## Selecting one of the crystals of space group C2 that contain nitrogen by its bulk modulus

Among 11 crystals of space group C2 that contain nitrogen, one was sought whose bulk modulus came to 181 GPa, to within 7 GPa. The candidates were calculated one by one with PET-MAD-S 1.6, using UPET.

The table below lists the formation energy of the candidates, taken from earlier calculations.

```
candidate	formation energy (eV/atom)
Sc3Ga2InN6	-1.12
Ti2VCN2	-1.48
In5Sb2AsN2	-0.05
HfTiN2	-1.94
Ta2Nb2PN3	-0.99
HfSi2Ge3N8	-0.71
SiGe3Sn2N8	-0.18
Re2N3F3	-0.98
Sc2B3N5	-1.36
Mg3ZnSi2Sn2N8	-0.82
Si2Ge3PbN8	-0.22
```

Previous results had indicated that, among crystals of space group C2 that contain nitrogen, a higher formation energy usually meant a lower bulk modulus, and candidates were chosen with this in view.

Starting with Si2Ge3PbN8, the calculation gave 202 GPa.

This was too high, so a crystal with a higher formation energy was taken next: In5Sb2AsN2, whose formation energy was -0.05 eV/atom. It gave 69 GPa.

A straight line through the two most recent results met the target at a formation energy of about -0.19 eV/atom. Since SiGe3Sn2N8 came nearest with -0.18 eV/atom, it was taken next and gave 185 GPa.

With this, the crystal in question had been found, and the search concluded.